## Pressure needed for a given lattice parameter a in CrN (I4/mmm)

The question here is at which pressure the lattice parameter a of CrN (I4/mmm) reaches 2.867 Å, within 0.002 Å. It is answered with PBEsol calculations in VASP. For this question the available runs cover 0, 2.5, 5 and 10 GPa only.

The first run, at 0 GPa, gives 2.884 Å.

Given that pressure usually shortens the lattice parameters, a result that is too high calls for a move toward 2.5 GPa. The run there gives 2.875 Å.

Taking a straight line through the previous two runs, the target falls at about 4.7 GPa, and the closest setting that can be used, 5 GPa, produces 2.867 Å.

The result lies within the allowed deviation from the target, so the search ends after three runs.